Finding the pressure that gives LaAlO3 (R-3c) the wanted lattice parameter c

At which pressure does the lattice parameter c of LaAlO3 (R-3c) reach 13.044 Å, within 0.010 Å? I answer this question with r2SCAN calculations in VASP. I can only run the calculation at the following settings: 0, 3, 6, 9 and 12 GPa.

A run at 6 GPa comes first, and it yields 12.983 Å. My result is too low at this point. Since pressure usually shortens the lattice parameters, the next setting should be 0 GPa. It gives 13.098 Å. The linear estimate from the last two runs puts the target at about 2.8 GPa. The nearest setting I can use is 3 GPa, and there I get 13.038 Å. This is within the tolerance, so the search ends here.